Calculations with PBE0 in VASP are used to find, among 14 crystals that contain indium, a crystal whose band gap equals 1.738 eV to within 0.050 eV. Only one candidate is calculated at a time. The structures used here were obtained from a previous relaxation with r2SCAN. The following table gives the known mean atomic mass of each candidate.

| candidate | structure | mean atomic mass (u) |
|---|---|---|
| Y2Sc3InN6 | C2/m | 43 |
| In5BN6 | P31m | 56 |
| InB2PN2 | P3m1 | 33 |
| ScGaIn2O6 | R3 | 44 |
| In6As5N | P31m | 90 |
| Sc4InN5 | Immm | 36 |
| Al3Ga2InSb4P2 | C2 | 74 |
| Ga4In2As3P3 | Cm | 69 |
| In3As2P | C2 | 88 |
| GaInS3 | R3c | 56 |
| In3As2P | I-4m2 | 88 |
| LaSc6InN8 | C2/m | 40 |
| In3AsP2 | Pmm2 | 80 |
| AlIn3N4 | R-3m | 53 |

Earlier results for crystals that contain indium show that those with a higher mean atomic mass mostly have a smaller band gap. This was used to guide the choice of candidates.

The search is started with Sc4InN5, which gives 2.345 eV. With the result above the target, AlIn3N4 is selected next for its higher mean atomic mass of 53 u. This yields 2.485 eV. The rule of thumb is not followed by AlIn3N4, whose result moved away from the target. Factors other than the mean atomic mass therefore play a role, and the search is continued. A crystal with a higher mean atomic mass is required because the result lies above the target. Ga4In2As3P3, with a mean atomic mass of 69 u, is calculated next and gives 1.744 eV. As this value lies within the tolerance of the target, the search among the crystals was concluded with this candidate.